The aim was to find the biaxial strain in the (001) plane at which the minimum direct gap of CsF (rock salt) reached 7.55 eV within 0.01 eV. This was determined from HSE06@PBE calculations in GPAW. The geometries used here were taken from earlier relaxations with r2SCAN. The grid of settings comprised -3, -2, -1 and 0 % only.

Starting at 0 %, we obtained 7.73 eV. A value that was too high came from the first run, which used an extreme setting. The remaining settings all lay on one side, so -2 % was taken next, with a result of 7.62 eV.

A straight line through the last two runs reached the target at about -3.3 %. The nearest available setting was -3 %, which gave 7.55 eV. The value was within the tolerance, and the search was complete after three runs.